Searching films that contain oxygen for a given electron affinity

Which of 11 films that contain oxygen has an electron affinity of 3.1 eV, within 0.1 eV? We calculate the electron affinity with LAK in VASP, one candidate at a time. A relaxation with r2SCAN precedes these calculations and fixes the crystal structures. For each candidate, the band gap is already known from previous calculations. The table collects these values.

| candidate | crystal structure | film | band gap (eV) |
|---|---|---|---|
| ZnO(110) | rock salt | 9.1 Å | 0.5 |
| Ag2O(111) | Pn-3m | 10.9 Å | 0.7 |
| CaMoO4(001) | I4_1/a | 11.3 Å | 3.8 |
| YAsO4(001) | I4_1/a | 11.1 Å | 4.7 |
| In2O3(0001) | R-3c | 12.1 Å | 2.0 |
| KClO3(11-20) | R3m | 11.4 Å | 6.0 |
| Ba2YNbO6(110) | Fm-3m | 9.0 Å | 2.5 |
| LaYO3(11-20) | P-3m1 | 7.5 Å | 3.1 |
| AlAgO2(010) | Pna2_1 | 3.4 Å | 1.9 |
| Ta2O5(010) | Cmmm | 13.1 Å | 1.6 |
| GeO2(100) | rutile | 11.1 Å | 3.1 |

The choice of the next candidate follows a trend seen in earlier results for films that contain oxygen: a larger band gap mostly comes with a smaller electron affinity.

We begin with In2O3(0001), which gives 4.5 eV. Too high a value calls for a larger band gap. With 3.8 eV, CaMoO4(001) fits, and its calculation yields 4.0 eV. We are above the target and move to YAsO4(001), whose band gap of 4.7 eV is larger. This gives 3.1 eV. The crystal therefore satisfies the condition, and the search stops here.